**Screening crystals that contain aluminium for a target formation energy**

The search covers 12 crystals that contain aluminium, and ends when a candidate with a formation energy of -2.182 eV/atom, within 0.080 eV/atom, is found. Each SevenNet-l3i5 calculation is done in SevenNet. The mean nearest-neighbour distance of each candidate, known from earlier calculations, is listed below.

| candidate | structure | mean nearest-neighbour distance (Å) |
|---|---|---|
| Al3GaTe3Se | Immm | 2.78 |
| Al2CuAgO4 | P-6m2 | 1.93 |
| AlInO3 | Cc | 1.84 |
| Sc2AlP3 | P-6m2 | 2.61 |
| SrTiAl2O6 | R32 | 1.91 |
| GaAlP2 | Pmn2_1 | 2.37 |
| AlAgTe2 | R-3m | 2.90 |
| Ti4AlN5 | R-3m | 2.10 |
| Al3W | I4/mmm | 2.70 |
| Ti4Al7Co | Imm2 | 2.68 |
| Lu2AlGaB8 | Amm2 | 1.97 |
| TiNbAl4 | Amm2 | 2.74 |

For crystals that contain aluminium, previous results suggest that the formation energy is mostly higher when the mean nearest-neighbour distance is larger, and the candidates are chosen with this in mind. The first calculation, for TiNbAl4, gives a formation energy of -0.435 eV/atom. As the result is too high, the search moves to a smaller mean nearest-neighbour distance, choosing Lu2AlGaB8 (1.97 Å). This gives -0.420 eV/atom. Contrary to the rule of thumb, Lu2AlGaB8 takes the value further from the target. Evidently the mean nearest-neighbour distance is not the only factor. As the result is too high, the search moves to a smaller mean nearest-neighbour distance, choosing AlInO3 (1.84 Å). This gives -2.197 eV/atom. This crystal is therefore the one that was looked for, and no further candidates need checking.